Target: a band gap of 2.77 eV for PbI2 (P6_3mc), within 0.01 eV. Variable: number of layers. Method: r2SCAN+D3(BJ) in VASP. The set of possible settings is fixed. It consists of 1, 2, 3 and 4 layers.

Start at 4 layers. Result: 2.71 eV.

The first run used a setting at one end of the range. Its result was too low. Only settings on one side remain. The next run uses 2 layers and gives 2.86 eV.

Between 2 layers and 4 layers the value crosses the target. The run at 3 layers gives 2.77 eV.

This lies within the tolerance. The search ends.

The runs described so far are listed below in order.

```
layers  band gap (eV)
4                2.71
2                2.86
3                2.77
```